We seek the biaxial strain in the (0001) plane that brings the strain normal to the plane of SiC (P3m1) to -0.49 %. The tolerance is 0.05 %. Calculations use PBEsol in the unnamed code. Calculations are available only at -2.4, -1.2, +1.2 and +2.4 %.

We start at -2.4 %. This gives 0.54 %.
The value so far is too high. Since a crystal that is stretched in a plane usually gets thinner across it, the next run uses -1.2 %. It gives 0.26 %.
The last two runs suggest, by a straight line, about +2.0 %. The closest setting we can use is +2.4 %. It yields -0.49 %.
This is within the tolerance of the target, so the search stops.